## Finding a crystal with a set maximum zone-centre phonon frequency without LO shift among crystals of three elements

Among 11 crystals of three elements, we look for one with a maximum zone-centre phonon frequency without LO shift of 449 cm⁻¹ within 60 cm⁻¹. PBEsol calculations in VASP 6.6.1 handle one candidate after the other. The following table lists the volume per atom for each candidate, taken from earlier calculations.

| candidate | volume per atom (Å³) |
|---|---|
| Hg3PbTe4 (P-43m) | 37.6 |
| Rh2WMo (P4/mmm) | 14.4 |
| Lu2H2C (I-4m2) | 19.3 |
| NbRuP (half-Heusler) | 16.1 |
| YH3O3 (P6_3) | 8.3 |
| GeSn3O8 (P2/m) | 11.5 |
| V2MoO8 (Cmm2) | 12.8 |
| NaNbS3 (R3c) | 21.0 |
| TiGeO4 (F-43m) | 22.6 |
| PdPtTe4 (P2_1/c) | 23.8 |
| ScSbO4 (Cmmm) | 11.9 |

For crystals of three elements, earlier results link a larger volume per atom to a lower maximum zone-centre phonon frequency without LO shift in most cases, and the choice of the next candidate follows this trend. PdPtTe4 comes first and gives a maximum zone-centre phonon frequency without LO shift of 162 cm⁻¹. Too low, so we choose NaNbS3, whose volume per atom is smaller at 21.0 Å³. Its result is 459 cm⁻¹. This crystal reaches the target of 449 cm⁻¹ within the tolerance, and the search stops.